### Identification of a crystal with a specified lattice thermal conductivity at 300 K among crystals of space group Cmc2_1

This record covers a search among 11 crystals of space group Cmc2_1 for a lattice thermal conductivity at 300 K of 8.38 W/(m K) within 2.00 W/(m K). The lattice thermal conductivity at 300 K of each candidate was calculated individually, using r2SCAN in the unnamed code. The table below gives the known mean atomic mass for every candidate.

| candidate | mean atomic mass (u) |
|---|---|
| Mg2AsN3 | 27.6 |
| Zn2PN3 | 34.0 |
| MgZn2Te3 | 89.6 |
| MgZn2S3 | 41.9 |
| Mg2SbN3 | 35.4 |
| Ag2SnTe3 | 119.5 |
| Ag2SiTe3 | 104.4 |
| Mg2PN3 | 20.3 |
| Mg2CdSeS2 | 50.7 |
| TaZn2N3 | 59.0 |
| Ag2GeTe3 | 111.9 |

For crystals of space group Cmc2_1, earlier results indicated that the lattice thermal conductivity at 300 K was mostly lower where the mean atomic mass was higher. The search made use of this. Mg2AsN3 was calculated first. Its lattice thermal conductivity at 300 K came out at 42.11 W/(m K). To bring the value down, a higher mean atomic mass was needed. Ag2SiTe3, at 104.4 u, was calculated and returned 0.80 W/(m K). The last two results, joined by a straight line, indicated a mean atomic mass of roughly 90.3 u. The next candidate was MgZn2Te3 (89.6 u), giving 9.55 W/(m K). This crystal satisfied the criterion, and the search was closed.